### The minimum direct gap of Sc2Ge2Te5 (P-3m1) as a function of biaxial strain in the (11-20) plane, with a search for a target value

The question is which biaxial strain in the (11-20) plane brings the minimum direct gap of Sc2Ge2Te5 (P-3m1) to 0.74 eV within 0.01 eV. I calculate this with r2SCAN+rVV10 in VASP 6.6.1. I could only run the calculations at -1, -0.5, 0, +0.5 and +1 %.

The first run, at +0.5 %, gives 0.79 eV. The result lies above the target, but the direction is not yet clear from one run, so I try +1 %. That gives 0.80 eV. The last step went the wrong way, so I try 0 % on the other side. It gives 0.78 eV. The last step went the right way but not far enough, so I go on to -0.5 %. It gives 0.74 eV. It meets the target of 0.74 eV within the tolerance, so I made no further runs.